At which share of Ni replaced by Fe does the density of Ni (fcc) equal 8.956 g/cm³, within 0.040 g/cm³? EAM calculations in LAMMPS are used to answer this. Runs are available at 0, 25, 50 and 75 % and at no intermediate or further settings.

The first run, at 50 %, gives 8.390 g/cm³. The value is below the target, and the direction of change is not yet known, so a second run is done at 75 %, giving 8.100 g/cm³. The straight line through the two most recent results crosses the target at about 1 %. At 0 %, the nearest setting available, the result is 8.941 g/cm³. This is within the tolerance, so the search ends after three runs.

The table below records each of the runs described above in the sequence in which they were carried out.

| share replaced (%) | density (g/cm³) |
|---|---|
| 50 | 8.390 |
| 75 | 8.100 |
| 0 | 8.941 |